Which of 11 crystals that contain germanium has a bulk modulus of 73.52 GPa, within 7.00 GPa? The bulk modulus is calculated for one candidate at a time with LDA in SIESTA 5.4.2. Earlier calculations provide the mean nearest-neighbour distance for every candidate. These values are collected below.

| candidate | structure | mean nearest-neighbour distance (Å) |
|---|---|---|
| NbGe | rock salt | 2.5918 |
| TiMnIrGe | F-43m | 2.5585 |
| ScNbSiGeO8 | I-4m2 | 1.7457 |
| Mg2SiGeO6 | C2/m | 1.8695 |
| Ga2Ge2S5 | P-3m1 | 2.4993 |
| ZrGe | rock salt | 2.6904 |
| TiNiGe | half-Heusler | 2.4045 |
| Ge2SeS | R-3m | 2.7122 |
| SrGeS3 | cubic perovskite | 2.5739 |
| ZrGeO4 | Cmmm | 1.9403 |
| NaGe2 | CdI2 type | 2.6654 |

Earlier results for crystals that contain germanium show that those with a larger mean nearest-neighbour distance mostly have a lower bulk modulus. This tendency guides the choice among the candidates. A first calculation for NbGe yields 168.59 GPa. Since the result is too high, the next candidate should have a larger mean nearest-neighbour distance. We choose Ge2SeS, with 2.7122 Å, and obtain 72.65 GPa. This value agrees with the target of 73.52 GPa within the tolerance, so this crystal is the one looked for.